Searching among crystals that contain silicon for a given band gap

Candidates from a set of 12 crystals that contain silicon are calculated in turn, with HSE06+D3(BJ) in the unnamed plane-wave code, until one has a band gap within 0.20 eV of 7.64 eV. Prior to the calculations, each structure was relaxed using PBEsol.

For all candidates, the mean atomic mass is known in advance. The values are as follows.

```
candidate   structure  mean atomic mass (u)
ZrSiO4          F-43m                    31
Si2GeO6          C222                    25
SiGe4SnN8         R3m                    39
SiO2           P3_121                    20
ZrHfSi2O8         I-4                    38
SnSiO4           Cmmm                    35
SiGeSnN4       P2_1/m                    39
SiGeSn2O8        Immm                    39
ZnSiO3             Cm                    28
HfBeSi       P6_3/mmc                    72
ZrHfSiGeO8        I-4                    42
SiO2           P6_422                    20
```

The choice is guided by earlier results for crystals that contain silicon. In these, a higher mean atomic mass mostly accompanies a smaller band gap.

Starting with SiGeSn2O8, the result is 3.35 eV.

This is too low, so a crystal with a lower mean atomic mass is next: SiO2 (P3_121), with 20 u. It gives 7.67 eV.

The target was 7.64 eV. This crystal meets it within the tolerance, so the search stops here.